WPCl (single layer): reaching a target minimum direct gap by varying the biaxial strain in its plane

We vary the biaxial strain in its plane for WPCl (single layer). The goal is a minimum direct gap of 0.850 eV, within 0.008 eV. The calculations use PBEsol in VASP. The runs are limited to 0, +1, +2 and +4 %.

A first run at 0 % gives 0.870 eV.

The first run sits at one end of the available settings. Its value is too high. Settings on one side remain to be tried. Next comes +1 %, with a result of 0.828 eV. No setting meets the tolerance. The neighbouring settings 0 % and +1 % bracket the target of 0.850 eV. The closest result comes from 0 % and is 0.870 eV. A straight line between the two results gives about +0.5 % for the target.